To locate the strain along [100] under uniaxial stress that brings the maximum zone-centre phonon frequency without LO shift of AlMo (Cmmm) to 360.18 cm⁻¹ (tolerance 0.50 cm⁻¹), we carried out a series of r2SCAN calculations with VASP. Calculations are available only at the following settings: 0, +1.5, +3 and +4.5 %.

At 0 %, the calculation gives 367.99 cm⁻¹. The first run used the extreme setting and returned a value that was too high. This left settings on a single side of it, of which +1.5 % was tried next. The result was 364.43 cm⁻¹.

The straight line through the last two points meets the target at roughly +3.3 %. We therefore ran +3 %, the nearest available setting, and obtained 361.28 cm⁻¹. The previous change moved the value toward the target without reaching it. Proceeding further, to +4.5 %, yields 358.92 cm⁻¹. The search ends without a setting that meets the tolerance. The target of 360.18 cm⁻¹ falls between the results obtained at +3 % and +4.5 %, which are adjacent among the available settings. The nearest value, 361.28 cm⁻¹, belongs to +3 %. A straight line between the two results would reach the target at about +3.7 %.